Finding the biaxial strain in the (10-10) plane that gives Mg2TiSiO6 (R3) a chosen density

This part searches for a value of the biaxial strain in the (10-10) plane that brings the density of Mg2TiSiO6 (R3) to 3.695 g/cm³. Results within 0.008 g/cm³ count as a match. The method is rigid-ion Morse, and the program is LAMMPS. The set of possible settings is -1.6, -0.8, 0, +0.8 and +1.6 %, and no others can be run.

The search begins at -0.8 %. Here the result is 3.737 g/cm³. So far the result is too high. Since stretching a crystal usually lowers its density, the next setting should be +0.8 %. The run with +0.8 % gives 3.659 g/cm³.

Following a straight line through the last two points, the target lies near +0.06 %. The next run is therefore at 0 %. It gives 3.698 g/cm³. This value is close enough to 3.695 g/cm³. No further runs are needed.